Finding the biaxial strain in the (100) plane that gives Si2GeSnO8 (C2) the wanted in-plane stress

For Si2GeSnO8 (C2), the in-plane stress should come to -0.903 GPa, within 0.090 GPa, and the task is to find the biaxial strain in the (100) plane that does this. Calculations are made with PBE in VASP 6.6.1. The setup allows runs at -2.4, -1.2, +1.2 and +2.4 %, with no settings in between or beyond these.

At +2.4 % the result is 0.903 GPa. So far the result is too high. It is known that more stretching needs more tensile stress. That points to -1.2 % as the next setting, and it gives -0.480 GPa. A straight line through the last two runs reaches the target at about -2.3 %. The nearest available setting is -2.4 %, which gives -0.949 GPa. The target of -0.903 GPa is now met within the tolerance, so the search ends after three runs.